This section identifies which of 10 crystals that contain molybdenum has an effective hole mass of 2.978 mₑ, within 0.100 mₑ. We calculated candidates one by one with PBEsol in Quantum ESPRESSO.

The candidates and their band gap, taken from earlier calculations, are given below.

| candidate | band gap (eV) |
|---|---|
| NaLiTiMoO6 (R3) | 2.40 |
| ZrMoO5 (Pm) | 0.70 |
| Rb2MoO4 (C2/m) | 4.42 |
| CrMoO6 (Amm2) | 1.49 |
| Mn2MoSiO7 (Cm) | 0.47 |
| HfAg2MoO6 (R-3) | 0.90 |
| CsLaMoO5 (P4/nmm) | 3.07 |
| Na2MoO4 (spinel) | 4.45 |
| WMoS6 (P2_1) | 1.02 |
| CaHfMoO6 (P312) | 2.67 |

Earlier results for crystals that contain molybdenum show that those with a larger band gap mostly have a larger effective hole mass. We used this to guide the choice.

We began with Mn2MoSiO7, which gives 1.368 mₑ.

The result falls short of the target. NaLiTiMoO6, with its larger band gap of 2.40 eV, gives 2.550 mₑ.

The linear estimate for the band gap is 3.10 eV. Among those left, CsLaMoO5 is closest, at 3.07 eV. Its value is 2.796 mₑ.

To raise the result, we chose Rb2MoO4 (C2/m), whose band gap is larger (4.42 eV). This gives 3.622 mₑ.

The search ends here with no result. The band gap sought lies between 3.07 eV and 4.42 eV, as follows from the computed values and the search rule. None of the uncomputed candidates falls in this window. The closest result remains that of CsLaMoO5, at 2.796 mₑ, against a target of 2.978 mₑ.